Locating a target maximum zone-centre phonon frequency without LO shift among crystals of space group P-43m

The task is to pick, from 12 crystals of space group P-43m, a crystal with a maximum zone-centre phonon frequency without LO shift of 797.70 cm⁻¹ within 40.00 cm⁻¹. We calculate the maximum zone-centre phonon frequency without LO shift with PBEsol in VASP 6.6.1, one candidate at a time. The following table gives the mean nearest-neighbour distance of the candidates, as found in earlier calculations.

| candidate | mean nearest-neighbour distance (Å) |
|---|---|
| Sr4GeBr4 | 3.054 |
| K4TiSe4 | 2.782 |
| Ca4GeBr4 | 2.910 |
| Mg4GeBr4 | 2.733 |
| Ge5C3 | 2.080 |
| Si3C5 | 1.734 |
| NaSrIn3P4 | 2.646 |
| SiC7 | 1.626 |
| CaLi3GaTe4 | 2.727 |
| CuBC4N4 | 1.280 |
| Al3GaSb4 | 2.661 |
| Si3SnC4 | 1.940 |

The choice is guided by a trend seen in earlier results for crystals of space group P-43m: a larger mean nearest-neighbour distance mostly comes with a lower maximum zone-centre phonon frequency without LO shift.

For CaLi3GaTe4, the first candidate, the result is 390.81 cm⁻¹. This is too low, so we turn to a crystal with a smaller mean nearest-neighbour distance: Ge5C3, with 2.080 Å. It gives 599.26 cm⁻¹. A straight line through the last two results puts the target at a mean nearest-neighbour distance of about 1.464 Å. Of the remaining candidates, SiC7 comes nearest with 1.626 Å, and it gives 1221.14 cm⁻¹. From a linear estimate based on the last two candidates, a mean nearest-neighbour distance of about 1.935 Å should meet the target. The nearest remaining crystal is Si3SnC4, with 1.940 Å, and its result is 786.45 cm⁻¹. That settles the search: this crystal is the one that was looked for.